### Adjusting the biaxial strain in the (10-10) plane to reach a set in-plane stress in Ta2NbN3 (R32)

To establish the biaxial strain in the (10-10) plane that gives Ta2NbN3 (R32) an in-plane stress of -6.9 GPa (tolerance 1.0 GPa), a series of LDA calculations was performed with the unnamed code. Runs are available at -1.6, -0.8, +0.8 and +1.6 % and at no other settings.

At +1.6 %, the initial run gave a value of 12.5 GPa. The current result was too high, and given that more stretching needs more tensile stress, the appropriate next setting was +0.8 %. This run returned 6.4 GPa. A straight line through the last two points reaches the target at about -0.94 %. The nearest available setting is -0.8 %, which gave -6.9 GPa. With this value inside the tolerance, the search was concluded.